## In search of the right pressure: the minimum direct gap of Al3In2As3P2 (R3m)

At which pressure does the minimum direct gap of Al3In2As3P2 (R3m) come to 1.26 eV, within 0.02 eV? I tried to answer this with AM05 calculations in VASP 6.6.1. The geometries were relaxed beforehand, using r2SCAN. I could only run the calculations at 0, 2, 4 and 8 GPa, so the answer has to come from those settings.

At 4 GPa, the result is 1.10 eV. Too low, but a single run does not show which way the value moves. A second run at 0 GPa gives 0.87 eV. Drawing a straight line through the last two results, I expect the target near 6.8 GPa. I ran the closest available setting, 8 GPa, and got 1.26 eV. This is within the tolerance, so the search is over.